Finding the biaxial strain in the (100) plane that gives Fe3CoNi8 (Pmmm) a chosen mean nearest-neighbour distance

We look for the biaxial strain in the (100) plane at which the mean nearest-neighbour distance of Fe3CoNi8 (Pmmm) reaches 2.4264 Å within 0.0020 Å, and answer this with PBEsol calculations in VASP 6.6.1. The available settings are -2.25, -1.5, -0.75 and 0 %, and no others.

The search begins at -0.75 %, where the result is 2.4447 Å. The value so far is too high. Since stretching a crystal usually moves its atoms apart, the next run moves to -2.25 %, which gives 2.4079 Å. A straight line through the last two runs reaches the target at about -1.50 %. The nearest available setting is -1.5 %, and it gives 2.4265 Å. The result meets the target within the tolerance, and the search stops after three runs.